The target is a mean nearest-neighbour distance of 1.8921 Å for GaAlN2 (P3m1), with a tolerance of 0.0010 Å. The setting varied is the biaxial strain in the (11-20) plane. Each run uses r2SCAN+rVV10 in the unnamed plane-wave code. Calculations are available only at -3, -2, -1 and 0 %.

The starting point is 0 %. There the value is 1.9028 Å.

A result that is too high calls for a change of setting. The change is chosen because stretching a crystal usually moves its atoms apart. −1 % is taken next. It yields 1.8920 Å.

The tolerance is met. The search took two runs in total.